### Which biaxial strain in the (001) plane brings Ge2Sn4Te3Se3 (P2/m) to the wanted strain normal to the plane?

Our target is a strain normal to the plane of -0.7 % for Ge2Sn4Te3Se3 (P2/m), within 0.1 %. We vary the biaxial strain in the (001) plane and calculate each setting with PET-MAD-S 1.6 in UPET. We restrict the search to -1, -0.5, +0.5 and +1 %, since the setup allows runs at these settings only.

The first run, at -1 %, gives 1.0 %.

The last run leaves the value too high. It is known that a crystal that is stretched in a plane usually gets thinner across it. Accordingly, the next run takes -0.5 %, giving 0.5 %.

Drawing a straight line through the last two results, we expect the target at about +0.70 %. The closest setting we can use is +0.5 %, which gives -0.5 %.

The change goes the right way but does not reach the target yet. A run further on, at +1 %, gives -1.0 %.

The target of -0.7 % lies between the results for +0.5 % and +1 %, two neighbouring settings, but neither result falls within the tolerance. The closest is +0.5 %, with -0.5 %. A straight line between the two results reaches the target at about +0.70 %.